**Which biaxial strain in the (11-20) plane gives Al2AsP (R3m) the right volume per atom**

So, for Al2AsP (R3m): which biaxial strain in the (11-20) plane brings its volume per atom to 21.442 Å³, to within 0.020 Å³? We'll work it out with SevenNet-0+D3(BJ), using SevenNet 0.13.0. The runs are limited to 0, +0.5, +1 and +1.5 %, with nothing in between.

Starting at +0.5 %, we get 21.548 Å³.

So far the result is too high. The physics helps here: stretching a crystal usually gives it more volume. Following that, we pick 0 %, which comes out at 21.430 Å³. So we're within the tolerance, and that ends the search.